## Target effective hole mass of W2Mo2Te5Se2S (Cm) and the corresponding biaxial strain in the (100) plane

We require the biaxial strain in the (100) plane that brings the effective hole mass of W2Mo2Te5Se2S (Cm) to 1.116 mₑ (tolerance 0.030 mₑ). Runs were made with the unnamed plane-wave code at the r2SCAN+rVV10 level. The settings that can be calculated are -1.2, 0, +1.2 and +2.4 %. Values in between cannot be run.

We began at -1.2 %, which gives 1.709 mₑ. Because the first setting was at the edge of the range and its value was too high, the remaining settings all lie in one direction. 0 % follows and returns 1.315 mₑ. Moving the right way, but not far enough: the search continued to +1.2 %, giving 1.135 mₑ. This meets the target of 1.116 mₑ within tolerance. The search is complete after three runs.

For reference, all runs are tabulated below in chronological order.

| strain (%) | hole mass (mₑ) |
|---|---|
| -1.2 | 1.709 |
| 0 | 1.315 |
| 1.2 | 1.135 |